Screening crystals that contain tin for a target formation energy

This section searches 15 crystals that contain tin for one with a formation energy of −0.365 eV/atom, within 0.040 eV/atom, calculating one candidate at a time with PET-OMAD-S in UPET 0.3.1. From earlier calculations, the mean nearest-neighbour distance of every candidate is already known, as listed below.

| candidate | mean nearest-neighbour distance (Å) |
|---|---|
| SnC3 (P-4m2) | 1.792 |
| Cu3Au3Sn2 (Amm2) | 2.645 |
| Si2Sn (C2/m) | 2.424 |
| Ge3SnC4 (C2/m) | 1.792 |
| Li3Ag3Sn2 (Pmm2) | 2.838 |
| SiSnC (Cm) | 1.900 |
| ZrSn3C4 (P-43m) | 2.182 |
| SiSnS4 (I-4) | 2.180 |
| CuSn (R-3m) | 2.720 |
| Si3GeSnPb3 (Cm) | 2.548 |
| Sn4TeSeS2 (Pmmm) | 2.943 |
| Ga4Sn3Pb (I-42m) | 2.830 |
| HgSnTeSe (R3m) | 2.941 |
| Li2AgSn (F-43m) | 2.806 |
| Sn2Pb2TeSe3 (P4/mmm) | 3.057 |

Since earlier results for crystals that contain tin show a lower formation energy mostly where the mean nearest-neighbour distance is larger, the candidates are chosen with this in mind. Starting with Ge3SnC4, the calculation gives 0.563 eV/atom. Since the result is too high, the next candidate has a larger mean nearest-neighbour distance. Si3GeSnPb3, with 2.548 Å, gives 0.316 eV/atom. With the value above the target, Sn2Pb2TeSe3 is tried next for its larger mean nearest-neighbour distance of 3.057 Å. The result is −0.414 eV/atom. According to a straight line through the last two results, the target corresponds to a mean nearest-neighbour distance near 3.023 Å. Sn4TeSeS2, whose mean nearest-neighbour distance of 2.943 Å is closest among those left, yields −0.366 eV/atom. Since the result falls within the tolerance of the target, this crystal is the answer and the search ends.